The target is an estimated Vickers hardness of 22 GPa, within 1 GPa. The candidates are 12 crystals of space group P-43m. They are calculated one after the other with MACE-MPA-0+D3(BJ) in MACE.

Earlier calculations give the volume per atom for each candidate. The values are listed below.

```
candidate  volume per atom (Å³)
Si3SnC4                    11.5
Si3GeC4                    10.7
GaIn3Sb4                   33.1
Al4Sb3As                   27.2
In4SbP3                    28.0
SiGe3C4                    11.7
SiSn3C4                    14.5
Al4AsP3                    20.7
In4PN3                     17.6
In4As3P                    28.0
In4Sb3P                    32.3
Al4As3P                    22.1
```

Earlier results for crystals of space group P-43m show that a larger volume per atom mostly goes with a lower estimated Vickers hardness. This guides the choice among these candidates.

1. The first candidate is In4Sb3P. Its estimated Vickers hardness comes out at 3 GPa.
2. The value falls short. A smaller volume per atom should help, so Si3GeC4 (10.7 Å³) is next. It gives 22 GPa.

This is within the tolerance. The search is complete.